**Refractive index among crystals of three elements**

Goal: find, among 12 crystals of three elements, a crystal whose refractive index is within 0.050 of 1.780. The refractive index of each candidate is calculated separately with PBEsol in Quantum ESPRESSO 7.5. Values of band gap from earlier calculations are available for all candidates and are shown in the following table.

```
candidate,structure,band gap (eV)
Ca2SbI,P3m1,1.558
Be2TeSe,P-4m2,1.674
YScF6,Fm-3m,6.895
Na4IBr3,Pm-3m,3.877
B3SbAs2,P3m1,0.625
CaHfN2,P4/nmm,1.787
RbKS3,Cmc2_1,1.270
RbCaF3,cubic perovskite,6.512
Li8SeS3,Pm-3m,2.919
NaBH4,P4_2/nmc,6.014
CsRb3H4,Pm-3m,2.251
Zr2CN4,P-3m1,2.015
```

Earlier results for crystals of three elements show that those with a larger band gap mostly have a lower refractive index. This guides the choice of candidates.

First, Ca2SbI is calculated. Its refractive index is 2.433.

Too high. Next is Na4IBr3, whose band gap is larger at 3.877 eV. Result: 1.751.

This crystal meets the target of 1.780, and the search stops here.